The question here is which of the 10 crystals that contain sulfur comes to a volume per atom of 30.536 Å³, to within 0.200 Å³. Calculations are done one candidate at a time, with Stillinger-Weber in LAMMPS 22 Jul 2025. The mean atomic mass of each candidate is already known and is listed below.

```
candidate	structure	mean atomic mass (u)
Zn6Te2Se3S	C2	76.37
Cd6Se5S	P3m1	91.78
Cd3Se2S	R3	87.87
Hg4TeSe2S	Pm	140.00
Zn3TeS2	P3m1	64.64
Hg2SeS	Pmc2_1	128.05
Zn2CdS3	Imm2	56.56
CdHg2Te2S	P3m1	133.47
Cd2HgSe2S	Imm2	102.57
CdHg3Se2S2	P3m1	117.03
```

Earlier work on crystals that contain sulfur suggests that their mean atomic masses and volumes per atom mostly rise together, a higher mean atomic mass going with a larger volume per atom. That guided the selection here.

1. First candidate: Zn3TeS2, 22.885 Å³.
2. To bring the value up, a candidate with a higher mean atomic mass is needed. CdHg2Te2S, whose mean atomic mass is 133.47 u, gives 30.572 Å³.

That matches 30.536 Å³ closely enough, so the search stops after two runs.